### Screening crystals of space group Cm that contain boron for a target formation energy

Target: a formation energy of -0.257 eV/atom, within 0.020 eV/atom. Candidates: 10 crystals of space group Cm that contain boron. Method: PBE in VASP, one candidate at a time.

Candidates and their known mean atomic mass:

| candidate | mean atomic mass (u) |
|---|---|
| Al2GaBAs4 | 54.3 |
| AlB4P5 | 22.5 |
| Sc3CoBC3 | 30.1 |
| In3BAs2P2 | 70.9 |
| Sc3MnBC3 | 29.6 |
| Y2ScBN4 | 36.2 |
| Al2GaB3P6 | 28.5 |
| Al3GaB2As5P | 48.2 |
| AlGa3In3BN8 | 44.0 |
| Al4GaBAs6 | 53.2 |

The choice follows a trend seen in earlier results for crystals of space group Cm that contain boron. When the mean atomic mass is higher, the formation energy is mostly higher too.

The search begins with In3BAs2P2, which gives -0.008 eV/atom. Too high. We pick a candidate with a lower mean atomic mass, Al2GaBAs4 (54.3 u). The result is -0.057 eV/atom. The result is above the target. Next is AlGa3In3BN8, whose mean atomic mass is lower, at 44.0 u. It gives -0.210 eV/atom. By a straight line through the last two points, the target lies at a mean atomic mass near 40.8 u. We pick Y2ScBN4, with 36.2 u. It gives -1.253 eV/atom. No crystal was found. The mean atomic mass of the wanted crystal is expected to lie between 36.2 u and 44.0 u, given the results and the rule that guided the search. None of the remaining candidates falls there. The nearest value came from AlGa3In3BN8: -0.210 eV/atom. The search used four runs in total.